Runs with PBEsol in VASP 6.6.1 are used to find the strain along [010] under uniaxial stress at which GaIn2N3 (Pm) reaches a transverse strain of -0.4 %. A deviation of up to 0.1 % is accepted. Calculations are available only at -2.4, -1.2, +1.2 and +2.4 %.

The search starts at +2.4 %. The result is -0.7 %.

A result that is too low calls for a change of setting. The change is chosen because a crystal that is stretched in one direction usually shrinks across it. +1.2 % is taken next. It yields -0.4 %. The result matches the target of -0.4 % within the tolerance. No further run is needed.